**Which of the crystals of the Cu3Au type has the elastic constant C12 we want?**

In this exercise I search 14 crystals of the Cu3Au type for an elastic constant C12 of 55.6 GPa, within 6.0 GPa, calculating one candidate at a time with CHGNet 0.3.0 in the chgnet package. Before starting, I list the volume per atom of the candidates, which earlier calculations have already provided.

| candidate | volume per atom (Å³) |
|---|---|
| GaFe3 | 11.99 |
| Ni3Si | 10.69 |
| Pt3Pb | 17.65 |
| MnPt3 | 15.23 |
| LaPb3 | 30.90 |
| LuMg3 | 24.61 |
| GaPt3 | 15.36 |
| AlPt3 | 15.12 |
| NbIr3 | 15.23 |
| ZnPt3 | 15.22 |
| LuIn3 | 24.46 |
| Fe3Sn | 13.94 |
| GdIn3 | 25.53 |
| InPt3 | 16.62 |

To pick candidates, I rely on what earlier results show for crystals of the Cu3Au type: those with a larger volume per atom mostly have a lower elastic constant C12.

Starting with LaPb3, I find 40.3 GPa. I need a higher value, so I go to a crystal with a smaller volume per atom. For GdIn3, with 25.53 Å³, I get 54.4 GPa. This is the crystal I was after, which ends the search.